The pressure is sought at which Mn3AlC (Pm-3m) has a maximum atomic spin moment of 1.26 μB, to within 0.01 μB. The maximum atomic spin moment is calculated with PBE using VASP. Calculations are available only at the following settings: 0, 2.5, 5 and 10 GPa.

At 0 GPa, the first run yields 1.35 μB. The first run used the extreme setting at one end of the available range, and its value was already too high. Only settings on one side of it could therefore bring the value down, and the next run used 5 GPa, which gave 1.30 μB.

A linear estimate based on the last two runs points to about 9.0 GPa, and the nearest available setting, 10 GPa, yields 1.26 μB. The run at 10 GPa gives 1.26 μB, which meets the target of 1.26 μB. The search took three runs.